The task is to find which of 13 crystals of three elements has a minimum direct gap of 1.84 eV, within 0.10 eV. For this, the minimum direct gap of one candidate after another is calculated with HLE16, using VASP 6.6.1. The structures were not relaxed in these calculations. They had already been relaxed with r2SCAN. The mean atomic mass of each candidate is already known and is listed in the following table.

| candidate | structure | mean atomic mass (u) |
|---|---|---|
| LaAgO2 | R-3m | 70 |
| Al2Ga3N5 | R3m | 33 |
| SiC2N4 | Pn-3m | 15 |
| Mg3ZnSe4 | P-43m | 57 |
| In5As3P2 | R3m | 86 |
| ZnGeP2 | I-42d | 50 |
| Lu3NbO7 | Cmcm | 66 |
| AlAgSe2 | I-42d | 73 |
| Al5As3P2 | R3m | 42 |
| Al2Ga3P5 | R3m | 42 |
| Ca3V2O8 | C2/m | 27 |
| AlAgTe2 | I-42d | 98 |
| FeAsSe | P2_1/c | 70 |

From earlier results it is known that, for crystals of three elements, the minimum direct gap is mostly smaller when the mean atomic mass is higher. This rule, which is limited to crystals of three elements, is followed here. The calculation is first made for Al2Ga3N5, giving 3.26 eV. This result is too high, so a crystal with a higher mean atomic mass is chosen next: Mg3ZnSe4, whose mean atomic mass is 57 u. It gives 3.47 eV. With Mg3ZnSe4, the search has moved away from the target, contrary to the rule of thumb. Mean atomic mass is thus only a rough guide, and further candidates are tried. A higher mean atomic mass should bring the value down, so AlAgTe2 is chosen, with 98 u. Its result is 1.89 eV. Since the result is close enough to the target, 1.84 eV, this crystal is taken as the answer.